Which of 13 crystals that contain lead has a band gap of 0.486 eV, to within 0.100 eV? Candidates are calculated one after another with r2SCAN in the unnamed plane-wave code.

The mean atomic mass of each candidate is already known and is listed below.

| candidate | structure | mean atomic mass (u) |
|---|---|---|
| Tl2CuPb2O6 | I4/mmm | 89.3 |
| SnPb | NiAs type | 163.0 |
| Ta2FeRuPb4O12 | I4/mmm | 77.0 |
| CaZrAg2Pb2 | P-62m | 126.9 |
| HfTiPb2O6 | Fm-3m | 73.7 |
| WPb3BrClO5 | Cmcm | 91.0 |
| Ba4Zr2HfPbO12 | I4/mmm | 65.5 |
| HgPb2Te2Se | I4/mmm | 158.2 |
| HfPbBi2O6 | Pmm2 | 90.0 |
| Ge3PbO8 | Cmmm | 46.1 |
| LiPbP | P4_2/mmc | 81.7 |
| ZnHg2Pb3Te6 | P3m1 | 154.5 |
| LaTiAlPbO6 | F-43m | 51.7 |

Among crystals that contain lead, earlier results indicate that a higher mean atomic mass mostly goes with a smaller band gap. The choice of candidates follows this trend.

For the first candidate, HfPbBi2O6, the calculation yields 1.296 eV.

That is too high, so the next candidate has a higher mean atomic mass: WPb3BrClO5, at 91.0 u. It gives 2.771 eV.

The result for WPb3BrClO5 runs against the expected trend, moving away from the target. The mean atomic mass therefore offers only partial guidance, and the search continues. With the value too high, SnPb is chosen next for its higher mean atomic mass of 163.0 u. The calculation returns 0.000 eV.

From the last two results, a linear estimate suggests a mean atomic mass of about 150.4 u. The nearest candidate still available is ZnHg2Pb3Te6, with a mean atomic mass of 154.5 u. It returns 0.470 eV.

This is close enough to the target of 0.486 eV, and the search concludes with this crystal after four runs.